**Which pressure gives Cu4I3Cl (Cm) the wanted lattice parameter c**

For Cu4I3Cl (Cm), the pressure is varied until the lattice parameter c comes within 0.005 Å of 7.014 Å. All runs use PET-OMat-S+D3(BJ) in UPET. The choice of setting is limited to 0, 0.5, 1 and 2 GPa.

First run: 7.040 Å at 0 GPa. The value so far is too high. It is known that pressure usually shortens the lattice parameters. The next setting is therefore 1 GPa. It gives 6.984 Å. The last two points, joined by a straight line, meet the target at about 0.46 GPa. The closest setting on offer is 0.5 GPa. There the value is 7.011 Å. This lies close enough to the target of 7.014 Å. The search stops after three runs.